To find a crystal among 14 crystals that contain zirconium whose formation energy is -0.42 eV/atom, within 0.10 eV/atom, we run r2SCAN calculations in VASP 6.6.1 for one candidate at a time. Earlier calculations give the mean nearest-neighbour distance for every candidate, as listed in the following table.

| candidate | mean nearest-neighbour distance (Å) |
|---|---|
| ZrHfTi2Si4Ge4 (C2) | 2.629 |
| Ca2ZrTiO6 (P4/mmm) | 2.113 |
| Zr4CuAg (C2/m) | 2.911 |
| Sr2ZrRuO6 (I4/m) | 2.125 |
| ZrRuSi (Pnma) | 2.569 |
| Ba4Zr2HfTiO12 (I4/mmm) | 2.211 |
| MgZrN2 (P3m1) | 2.084 |
| ZrNb2GeO8 (I-42m) | 1.928 |
| ZrHfSe4 (P2_1/m) | 2.696 |
| Zr10AlCd6Sn (P-31m) | 2.906 |
| ZrTaW2Si8 (C222) | 2.520 |
| Zr2Pd (I4/mmm) | 2.902 |
| ZrTl (P4/nmm) | 3.035 |
| ZrCr2MoN4 (P3m1) | 2.138 |

For crystals that contain zirconium, a larger mean nearest-neighbour distance mostly goes with a higher formation energy, as earlier results show. We use this to choose among the candidates.

The search opens with Ba4Zr2HfTiO12, whose formation energy is -3.62 eV/atom. Since the result is too low, we move to ZrTl, whose mean nearest-neighbour distance of 3.035 Å is larger. Its result is 0.02 eV/atom. From a linear estimate based on the last two candidates, a mean nearest-neighbour distance of about 2.935 Å should meet the target. The nearest remaining crystal is Zr4CuAg, with 2.911 Å, and its result is -0.11 eV/atom. Joining the two most recent results by a straight line, the target should lie at a mean nearest-neighbour distance of roughly 2.615 Å. We therefore try ZrHfTi2Si4Ge4 (2.629 Å) and obtain -0.43 eV/atom. The result agrees with -0.42 eV/atom within the tolerance, so this is the crystal that was sought.